The search covered 13 crystals that contain tin, and the aim was a formation energy of -0.82 eV/atom, within 0.03 eV/atom. The formation energy was obtained for each candidate in turn with PBE+D3(BJ) in GPAW.

The table below lists the volume per atom of the candidates, taken from earlier calculations.

```
candidate            volume per atom (Å³)
TaMo2SnS8 (P-6m2)                    18.7
NbSnSeS3 (Pm)                        21.9
PtSnSe3S (P3m1)                      21.8
SiSnSe4 (P-3m1)                      23.2
HfSnSeS3 (Cm)                        23.1
ZrSn2Te3SeS2 (P3m1)                  26.6
PtSnSe4 (C2/m)                       22.8
HgSnS3 (R-3)                         22.6
HfVSnTe6 (P3m1)                      27.8
ZnCd2SnO4 (Amm2)                     13.8
Sn4Te3Se3S2 (P3m1)                   26.2
Sn3Se4S2 (P-1)                       24.5
ZrSn4Se2S8 (P3m1)                    22.9
```

For crystals that contain tin, earlier work had found that the formation energy tended to be higher when the volume per atom was larger. This served as a guide in choosing candidates.

1. The search began with Sn3Se4S2, which gave -0.43 eV/atom.
2. This was too high, so a crystal with a smaller volume per atom was taken next: TaMo2SnS8, whose volume per atom was 18.7 Å³. It gave -0.80 eV/atom.

The crystal examined last was accordingly the one being looked for.